**Dependence of the in-plane stress of FeHSe2 (Pnnm) on the biaxial strain in the (001) plane**

For FeHSe2 (Pnnm), the biaxial strain in the (001) plane is varied until the calculated in-plane stress equals -4.22 GPa within 0.40 GPa. All runs use PBE in Quantum ESPRESSO 7.5. Calculations are available only at the settings -2, -1, +1 and +2 %.

The initial run is made at +1 % and gives 1.70 GPa.

At this stage the value was too high. It is known that more stretching needs more tensile stress. The search therefore turned to -2 %, and the result was -4.07 GPa. The result falls within the tolerance, which ends the search after two runs.